**ScTaPb2O6 (Pmm2) and the biaxial strain in the (001) plane needed for a target density**

This search asks which biaxial strain in the (001) plane gives ScTaPb2O6 (Pmm2) a density of 8.48 g/cm³, to within 0.02 g/cm³. Each step is a CHGNet 0.3.0 calculation in the chgnet package. Each candidate setting must come from this list: -2, -1, 0, +1 and +2 %.

The first run, at 0 %, gives 8.63 g/cm³.

The value so far is too high. Since stretching a crystal usually lowers its density, the next run moves to +1 %, which gives 8.56 g/cm³.

A linear estimate from the last two results points to about +2.1 %. We run the closest setting, +2 %, and get 8.48 g/cm³.

That is within the tolerance, so the search stops here.